The bulk modulus of 10 crystals that contain tin is calculated one candidate at a time, with rev-vdW-DF2 in Quantum ESPRESSO, until one reaches 50.70 GPa within 2.00 GPa. Earlier calculations give the mean nearest-neighbour distance for each candidate, as follows.

| candidate | mean nearest-neighbour distance (Å) |
|---|---|
| AlSnPS (P3m1) | 2.4491 |
| SnSeS (P3m1) | 2.6564 |
| Si3SnO6 (R3) | 1.8596 |
| SnI4 (P-43m) | 2.7138 |
| PtSnSe2S2 (Cm) | 2.4907 |
| SnBr4 (P-43m) | 2.4826 |
| SnCl4 (P-43m) | 2.3223 |
| SnS (Pnma) | 2.6477 |
| SnPb3O6 (R3) | 2.1579 |
| SnO (P4/nmm) | 2.2455 |

Among crystals that contain tin, those with a larger mean nearest-neighbour distance have mostly had a lower bulk modulus in earlier results, and the search uses this.

Starting with SnCl4 gives a bulk modulus of 6.31 GPa. The value falls short of the target, so the next candidate has a smaller mean nearest-neighbour distance. SnPb3O6, at 2.1579 Å, gives 51.41 GPa. The result is within the tolerance. This crystal is the one sought, found after two runs.